The task was to find the biaxial strain in the (0001) plane at which the mean nearest-neighbour distance of MgZn4O5 (R-3m) reached 2.112 Å, within 0.001 Å. This was answered with calculations using r2SCAN in VASP 6.6.1. The available settings were -1.5, -1, -0.5 and 0 %, and no runs were made at other values.

The search began with a run at 0 % and a result of 2.125 Å.

So far the value had been too high. It is established that stretching a crystal usually moves its atoms apart, so -1 % was chosen for the next run, and it gave 2.116 Å.

A linear estimate from the last two runs put the target at about -1.44 %, so we ran at -1.5 %, the closest setting available. It gave 2.112 Å.

The value fell within the tolerance around the target of 2.112 Å, which ended the search.